At what biaxial strain in the (001) plane is the minimum optical phonon frequency of InP (zinc blende) equal to 336.37 cm⁻¹, within 0.90 cm⁻¹? GFN1-xTB calculations in tblite give the answer. Runs are possible only at the following settings: -2, -1, +1 and +2 %.

The first run, at +2 %, gives 322.19 cm⁻¹.

Starting at the extreme setting left a value that is too low. Every remaining setting lies on one side. The next run uses -1 % and gives 336.56 cm⁻¹.

The result lies within the tolerance, so no further run is needed.

Between the runs, the target of 336.37 cm⁻¹ lies at about -0.96 %.